It was to be determined at which pressure the band gap of ZrHfO4 (Pc) comes to 3.83 eV within 0.02 eV. Calculations were performed with CP2K at the PBE level. Runs are available at 0, 4, 8, 12 and 16 GPa only.

The starting point was 8 GPa, for which 4.12 eV was found. With the value above the target and only one run available, a second point was required. At 12 GPa, 4.35 eV was obtained. According to a straight line through the last two runs, the target lies at about 3.0 GPa. The closest setting available, 4 GPa, gave 3.86 eV. As the last step fell short in the correct direction, the next run was performed at 0 GPa. It gave 3.82 eV. This lies within the tolerance, and the search is ended.